# Finding the pressure that gives Ta3AlCo6Ir2 (Cm) the mean nearest-neighbour distance we want

The question was at which pressure the mean nearest-neighbour distance of Ta3AlCo6Ir2 (Cm) reaches 2.3725 Å, within 0.0020 Å. I answered it with PBEsol calculations in VASP. The setup allows runs at 0, 3, 6 and 12 GPa, but not at any other setting.

The run at 0 GPa came first, with 2.4064 Å.

With the current value too high, and given that pressure usually brings the atoms closer together, the sensible next step was 3 GPa. It produced 2.3978 Å.

The last two runs, joined by a straight line, point to roughly 11.8 GPa. I used 12 GPa, the closest available, and it gave 2.3738 Å.

This lands close enough to the target of 2.3725 Å, and the search ended after three runs.